**Search for a target mean nearest-neighbour distance among crystals of space group I4/mmm**

Among 10 crystals of space group I4/mmm, I want the one whose mean nearest-neighbour distance comes to 1.8420 Å within 0.0600 Å. The mean nearest-neighbour distance is calculated with LDA in GPAW, candidate by candidate. Known mean atomic mass of each candidate:

```
candidate   mean atomic mass (u)
LaCu2Ge2                   82.25
Ca2ZnN2                    34.71
Al2Pt                      83.01
Sr2Bi                     128.07
Tl4Bi3Sb                  195.78
NbNi3                      67.25
Cu                         63.55
SnPb2TeSe2                136.44
BaO2                       56.44
Li2PtH4                    30.43
```

I go by a trend from earlier results for crystals of space group I4/mmm: the ones with a higher mean atomic mass mostly also have a larger mean nearest-neighbour distance.

1. For Ca2ZnN2, the first candidate, the mean nearest-neighbour distance is 2.0162 Å.
2. Since the value is too high, I pick Li2PtH4, whose mean atomic mass is lower at 30.43 u. Result: 1.7909 Å.

This is the crystal I was looking for, and the search ends after two runs.